## Finding the pressure that gives LaInPd2 (P6_3/mmc) a chosen mean nearest-neighbour distance

Calculations with r2SCAN in VASP are used to find out at which pressure the mean nearest-neighbour distance of LaInPd2 (P6_3/mmc) equals 2.824 Å, within 0.005 Å. Only the following settings are available for runs: 0, 2, 4 and 8 GPa.

We begin at 0 GPa and obtain 2.860 Å.

Our current result is too high. We know that pressure usually brings the atoms closer together, and this tells us to move to 4 GPa. There the value is 2.835 Å.

We moved in the right direction, but not far enough. The next run, at 8 GPa, gives 2.811 Å.

The available settings 4 GPa and 8 GPa are neighbours, and the target of 2.824 Å lies between their results, yet neither result is within the tolerance. The closest of the two is 4 GPa, with 2.835 Å. A straight line between the two results reaches the target at about 5.8 GPa.